We determine the pressure at which the density of GaInN2 (P6_3mc) reaches 7.27 g/cm³ within 0.02 g/cm³, using PBEsol calculations in VASP. Calculations are available only at the following settings: 0, 2, 4, 6 and 8 GPa.

At 0 GPa, the initial calculation yields 7.01 g/cm³. The result so far is too low. Given that pressure raises the density, 2 GPa is chosen next and yields 7.11 g/cm³. From a straight line through the last two runs, the target lies at about 5.2 GPa. The run at 6 GPa, the closest available setting, gives 7.28 g/cm³. This meets the target of 7.27 g/cm³ within tolerance, and the search stops.